The aim is to find the biaxial strain in the (001) plane at which AgGe2BiP4 (I-4) attains a volume per atom of 24.091 Å³ (tolerance 0.010 Å³). Calculations with PBE in VASP are used to answer this. Calculations are available only at the following settings: -1, 0, +1 and +2 %.

Starting at 0 %, the value obtained is 24.021 Å³.

At this stage the result is too low. It is known that stretching a crystal usually gives it more volume. The search therefore moves to +1 %, where the value is 24.089 Å³. The value is sufficiently close to the target of 24.091 Å³, and the search is complete after two runs.